### Search over biaxial strain in the (001) plane for a target strain normal to the plane in ZrHfPb2O6 (Pmm2)

Our aim was to locate the biaxial strain in the (001) plane at which ZrHfPb2O6 (Pmm2) has a strain normal to the plane of 2.1 %, allowing a deviation of 0.4 %, and we did this through a series of MACE-MPA-0 calculations in MACE 0.3.16. Our runs are restricted to -2, -1, +1 and +2 %, which means any answer must come from among these points.

We began at -1 % and obtained 1.3 %.

Since a crystal that is stretched in a plane usually gets thinner across it, and the value found so far was too low, the search shifted to -2 %, where the result was 3.1 %. The search ended without a setting that meets the tolerance. The target of 2.1 % lies between the results for the neighbouring settings -2 % and -1 %, but neither comes close enough, and the nearer of the two is -1 % with 1.3 %. A straight line between the two results reaches the target at about -1.4 %.